**Finding the biaxial strain in the (0001) plane that gives TaMoS4 (P-6m2) a target density**

This page tracks a search for the biaxial strain in the (0001) plane that brings the density of TaMoS4 (P-6m2) to 6.006 g/cm³ within 0.020 g/cm³, with each run done in GPAW 26.7.0 at the PBE+D3(BJ) level. Runs are only possible at the following settings: -2, -1, 0, +1 and +2 %.

A first run at 0 % comes out at 6.216 g/cm³. Our current value is too high. Physics points the way here: stretching a crystal usually lowers its density. Following that, we moved to +2 % and obtained 6.005 g/cm³.

That is close enough to the target of 6.006 g/cm³, and no further runs are needed. Interpolated between the runs, the setting for exactly 6.006 g/cm³ comes out at about +1.99 %.